## Finding the strain along [010] under uniaxial stress at which HfMoO5 (Pmn2_1) reaches a given density

Which strain along [010] under uniaxial stress gives HfMoO5 (Pmn2_1) a density of 5.698 g/cm³, within 0.006 g/cm³? Runs with SevenNet-l3i5+D3(BJ) in SevenNet settle the question. Calculations are available only at the following settings: -1.2, 0, +1.2 and +2.4 %.

At 0 %, the first run yields 5.787 g/cm³. It is known that stretching a crystal usually lowers its density. As the value is too high, the search moves to +1.2 % and obtains 5.743 g/cm³. The last two runs, joined by a straight line, meet the target at about +2.4 %. The run at +2.4 %, the nearest available, gives 5.700 g/cm³. The result meets the target of 5.698 g/cm³ within the tolerance, so no further run is needed. The search took three runs.

The runs described above are listed below in the order in which they were made.

```
strain (%),density (g/cm³)
0,5.787
1.2,5.743
2.4,5.700
```